Calculations with G0W0@PBE in VASP are used to find the biaxial strain in the (001) plane at which the band gap of KTaO3 (cubic perovskite) equals 3.186 eV to within 0.009 eV. The crystal structures were relaxed with PBE beforehand. Runs can only be made at the following settings: -2, -1, 0, +1 and +2 %.

The first run, at 0 %, gives 3.166 eV. The value falls short of the target. To establish which way to go, a run at −2 % follows. It gives 3.262 eV. The results at −2 % and 0 % bracket the target. A run at −1 %, between them, yields 3.213 eV. The search stops here without a result inside the tolerance. The target, 3.186 eV, falls between the values from the neighbouring settings −1 % and 0 %. Setting 0 % gives the closest value, 3.166 eV. By linear interpolation, the target would be reached at about −0.4 %.

Below is the complete list of runs, in the order in which they were performed.

\begin{tabular}{lr}
\hline
strain (\%) & band gap (eV) \\
\hline
0 & 3.166 \\
-2 & 3.262 \\
-1 & 3.213 \\
\hline
\end{tabular}